Here the search runs over 14 crystals of two elements. The aim is a density of states near the Fermi level of 0.58 states/eV per atom, within 0.02 states/eV per atom, and each candidate is calculated separately with PBE+D3 in Quantum ESPRESSO.

Previous calculations provide the volume per atom for all candidates. They are shown in the table that follows.

```
candidate   structure  volume per atom (Å³)
LiAl          WC type                15.320
BiI2           I4/mmm                35.285
AlCu           P4/mmm                12.874
AgBi2          P6/mmm                27.945
Cu3Au      Cu3Au type                12.804
SiC         rock salt                 8.216
InBi        rock salt                30.881
Zn3P2           Pn-3m                17.813
Sn5C3           P-43m                20.692
HgTe        rock salt                27.822
LaI2           I4/mmm                35.842
ZnAl          WC type                15.324
Au3As      Cu3Au type                17.630
CdO         rock salt                13.329
```

Within crystals of two elements, earlier results show a larger volume per atom mostly paired with a higher density of states near the Fermi level, and this is what guides the choice here.

The search starts with BiI2. Its density of states near the Fermi level is 0.62 states/eV per atom. This is too high, so the next candidate should have a smaller volume per atom: InBi, with a volume per atom of 30.881 Å³. It gives 0.67 states/eV per atom. Contrary to the rule of thumb, InBi lies further from the target. Evidently the volume per atom is not the whole story, and we continue. To bring the value down, we move to a smaller volume per atom and take HgTe, at 27.822 Å³. The calculation gives 0.59 states/eV per atom. This crystal satisfies the search, which ends here after three runs.